## Matching a desired linear thermal expansion coefficient at 300 K across crystals of space group R-3m

To find which of 14 crystals of space group R-3m reaches a linear thermal expansion coefficient at 300 K of 13.3 ×10⁻⁶/K within 0.4 ×10⁻⁶/K, the candidates are calculated one after another with UPET at the PET-OMAD-S level. Previous calculations have established the bulk modulus for each candidate, and the table that follows gathers these results.

| candidate | bulk modulus (GPa) |
|---|---|
| SrHgO2 | 60.3 |
| Ta2NbB6 | 263.8 |
| TaNbC2 | 289.8 |
| AgSbTe2 | 53.7 |
| Ba2CuClO2 | 43.8 |
| CaMgO2 | 129.1 |
| CaHgO2 | 74.2 |
| RbScSe2 | 42.1 |
| KYO2 | 83.8 |
| BaHgO2 | 49.7 |
| KLaO2 | 97.9 |
| CdCN2 | 92.5 |
| Ba2BrN | 37.7 |
| Ti2TaB6 | 242.0 |

Earlier results for crystals of space group R-3m point to a common trend: where the bulk modulus is higher, the linear thermal expansion coefficient at 300 K is mostly smaller. This relation guided the choice of candidates. The first candidate is Ti2TaB6, whose linear thermal expansion coefficient at 300 K comes out as 6.1 ×10⁻⁶/K. Because the last value is too low, KLaO2 is chosen next for its lower bulk modulus of 97.9 GPa, yielding 12.4 ×10⁻⁶/K. A straight line through the last two points indicates a bulk modulus of about 77.3 GPa, and CaHgO2, whose bulk modulus of 74.2 GPa is the nearest among the rest, returns 8.7 ×10⁻⁶/K. With CaHgO2 the search moves away from the target, which indicates that the bulk modulus alone does not decide the outcome. Since the target is undershot, the next candidate is Ba2BrN, whose bulk modulus is lower at 37.7 GPa, and it returns 14.3 ×10⁻⁶/K. The linear estimate points to a bulk modulus of about 44.2 GPa, and among the crystals still available Ba2CuClO2, at 43.8 GPa, lies closest. It gives 13.3 ×10⁻⁶/K. As this result meets the target within the tolerance, this crystal is the one being looked for, and the search was complete after five runs.